We want to know at which thickness of a hydrogen-capped film with (100) faces the ionisation energy of Si3Sn (Pmn2_1) reaches 4.93 eV, within 0.02 eV. We answer this with HSE06@PBE calculations in GPAW. The structures were not relaxed with the method used for these calculations. They come from an earlier relaxation with r2SCAN. Runs are available at 4, 6, 8.1 and 10.1 Å and at no other settings.

A first calculation at 4 Å returns 5.40 eV. With the first run at a limit of the range and its value too high, the remaining choices all lie on one side. The run at 8.1 Å yields 5.01 eV.

The result moved the right way but is still short of the target, so we go on to 10.1 Å, which gives 4.94 eV. This is within the tolerance, so the search is complete.

The table below lists every run described above, in the order in which it was made.

\begin{tabular}{lr}
\hline
thickness (Å) & ionisation energy (eV) \\
\hline
4 & 5.40 \\
8.1 & 5.01 \\
10.1 & 4.94 \\
\hline
\end{tabular}